The question is at which biaxial strain in the (0001) plane the volume per atom of MgZn3O4 (P3m1) reaches 11.997 Å³, within 0.030 Å³. We answer it with PBEsol calculations in VASP 6.6.1. Only the settings -2.4, -1.2, 0, +1.2 and +2.4 % can be used here, so any value in between has to be judged from these runs.

A first calculation at 0 % returns 11.860 Å³. At this point the result is too low. It is known that stretching a crystal usually gives it more volume. Following that, the next run uses +2.4 %, and the value there is 12.091 Å³. Fitting a straight line to the last two runs gives about +1.4 %. The nearest available setting, +1.2 %, yields 11.989 Å³. That result is close enough to the target, and the search ends.